This workflow searches 10 crystals of space group P3m1 that contain tin for a density of 4.82 g/cm³, accepting results within 0.30 g/cm³. Each candidate is calculated in turn with r2SCAN in the unnamed code. Below, the candidates are listed together with their mean atomic mass, which is known beforehand.

\begin{tabular}{lr}
\hline
candidate & mean atomic mass (u) \\
\hline
AuPdSnSb & 135.97 \\
Si8GeSn2C5 & 37.17 \\
PdPtSnBi & 157.30 \\
Si4Ge2SnC3 & 41.23 \\
SnPb7 & 196.14 \\
Ge3Sn & 84.15 \\
SiGe2Sn & 73.01 \\
CuPdSnSb & 102.61 \\
AgPdSnSb & 113.69 \\
TiSn3O8 & 44.33 \\
\hline
\end{tabular}

The search draws on a trend seen in earlier results for crystals of space group P3m1 that contain tin, where a higher mean atomic mass mostly comes with a higher density. For the first candidate, Si8GeSn2C5, the result is 4.00 g/cm³. As the value falls short of the target, a crystal with a higher mean atomic mass is chosen next. This is TiSn3O8, at 44.33 u, and the result is 2.67 g/cm³. Unexpectedly, TiSn3O8 moves the result away from the target, indicating that more than the mean atomic mass is at work. Further candidates are therefore calculated. Since the value is too low, Ge3Sn is tried next because of its higher mean atomic mass of 84.15 u. Its result is 5.41 g/cm³. A linear estimate from the last two results suggests a mean atomic mass of roughly 75.58 u. The nearest remaining candidate is SiGe2Sn, at 73.01 u, which yields 4.86 g/cm³. The value is close enough to 4.82 g/cm³, so this is the crystal required.